For Sr2TiTaO6 (P4/mmm), the strain along [100] under uniaxial stress is varied until the uniaxial stress is -7.9 GPa within 1.0 GPa. Each run is a MACE-MPA-0 calculation in MACE. Possible settings: -3, -1.5, +1.5 and +3 % only.

Run one is at -3 % and gives -10.2 GPa. Current result too low, and more stretching needs more tensile stress, so the search moves to -1.5 %. Result: -4.7 GPa. The target of -7.9 GPa is bracketed by -3 % and -1.5 %, adjacent settings whose results both fall outside the tolerance. The nearer one is -3 % (-10.2 GPa). By straight-line interpolation the target would be reached at about -2.4 %.